Finding the biaxial strain in the (11-20) plane at which Si3Ge4Sn (P3m1) reaches a set density

Goal: a density of 4.156 g/cm³ for Si3Ge4Sn (P3m1), within 0.005 g/cm³, by adjusting the biaxial strain in the (11-20) plane. All runs use GFN1-xTB in tblite 0.8.0. Calculations can be run at -1, -0.5, 0, +0.5 and +1 %, but not at values in between or beyond these.

The first run, at 0 %, gives 4.207 g/cm³. The value so far is too high. Since stretching a crystal usually lowers its density, I moved to +1 %, which gave 4.159 g/cm³. The search is complete after two runs, as the result falls within the tolerance.